Task: find which of 13 crystals that contain scandium had a band gap of 4.6 eV, within 0.2 eV. The band gap was calculated with PBE in CP2K 2026.2, one candidate at a time.

Earlier calculations had given the mean nearest-neighbour distance for every candidate. These values are listed below.

```
candidate  structure  mean nearest-neighbour distance (Å)
Sc3B5As8          Pm                                 2.13
ScInO3           R3c                                 2.09
Sc5Al2Sb7       C2/m                                 2.91
ScIr6AsP3        P-6                                 2.34
YScSiGeO7         P1                                 1.78
ScGaO3           R3m                                 2.05
LaScAl2O6        R32                                 1.98
NaScF4          R-3m                                 2.15
ScTaPb2O6       Pmm2                                 2.06
ScBiO3          P3m1                                 2.22
Sc2InN3       I4/mmm                                 2.23
LaScO3          C2/m                                 2.17
ScTaAlAs          Pm                                 2.63
```

Guide for the choice: in earlier results for crystals that contain scandium, those with a larger mean nearest-neighbour distance mostly had a smaller band gap.

The first crystal calculated was Sc3B5As8, with a result of 0.0 eV. Too low, so a crystal with a smaller mean nearest-neighbour distance was taken next: YScSiGeO7 (mean nearest-neighbour distance 1.78 Å). It gave 4.5 eV. That matched the target of 4.6 eV within the tolerance, and the search among crystals stopped here.